Looking through crystals that contain zirconium for a given formation energy

The goal is a formation energy of −1.86 eV/atom, within 0.10 eV/atom, found among 9 crystals that contain zirconium. The formation energy of each candidate is calculated in turn with MACE-MPA-0 in MACE 0.3.16. We have the mean nearest-neighbour distance for all candidates from earlier calculations. They are listed here.

```
candidate           mean nearest-neighbour distance (Å)
ZrHfCo4Ge4 (Cmmm)                                  2.43
ZrCo2Pt2 (I4/mmm)                                  2.59
ZrHf2TiO8 (P-1)                                    2.03
Zr3Si2GeN8 (Pm)                                    1.86
ZrHfO4 (Pban)                                      2.06
Zr3HfSe8 (Cmmm)                                    2.78
ZrHf3N4 (P4/mmm)                                   2.25
Zr2HfNbN4 (P-6m2)                                  2.25
Ba2Sc4ZrNbO12 (Pm)                                 2.16
```

We can use a trend seen before in crystals that contain zirconium: a larger mean nearest-neighbour distance mostly comes with a higher formation energy. It points to the next candidate.

Candidate one is ZrHf2TiO8, which gives −3.50 eV/atom. The value falls short, so we pick ZrHfCo4Ge4, with a larger mean nearest-neighbour distance of 2.43 Å. Its result is −0.45 eV/atom. Since the result is too high, we turn to Ba2Sc4ZrNbO12, which has a smaller mean nearest-neighbour distance (2.16 Å). It gives −3.24 eV/atom. Since the result is too low, we turn to ZrHf3N4, which has a larger mean nearest-neighbour distance (2.25 Å). It gives −1.80 eV/atom. That does it. ZrHf3N4 gives −1.80 eV/atom, close enough to −1.86 eV/atom.